A shear modulus of 20.83 GPa, with a tolerance of 5.00 GPa, is to be found among 8 crystals of space group R-3m. Each candidate is calculated separately with PET-OMAD-S in UPET 0.3.1.

Earlier calculations provide mean nearest-neighbour distance for all candidates, as summarised below.

```json
[
  {"candidate": "LuTlSe2", "mean nearest-neighbour distance (Å)": 2.91},
  {"candidate": "Ta2VB6", "mean nearest-neighbour distance (Å)": 1.95},
  {"candidate": "Zr3Hf2C5", "mean nearest-neighbour distance (Å)": 2.32},
  {"candidate": "TaNbSi2", "mean nearest-neighbour distance (Å)": 2.55},
  {"candidate": "CdSnSe2", "mean nearest-neighbour distance (Å)": 2.87},
  {"candidate": "YScAl2N4", "mean nearest-neighbour distance (Å)": 2.16},
  {"candidate": "Al4AuPd", "mean nearest-neighbour distance (Å)": 2.54},
  {"candidate": "NiCu", "mean nearest-neighbour distance (Å)": 2.47}
]
```

Previous results on crystals of space group R-3m were used as a guide. For these, a larger mean nearest-neighbour distance has mostly been accompanied by a lower shear modulus.

A first calculation for Zr3Hf2C5 yields 149.33 GPa. Too high a value is obtained, so the search moves to a larger mean nearest-neighbour distance. LuTlSe2, at 2.91 Å, gives 19.15 GPa. With the target of 20.83 GPa matched within tolerance, the search ends at this crystal after two runs.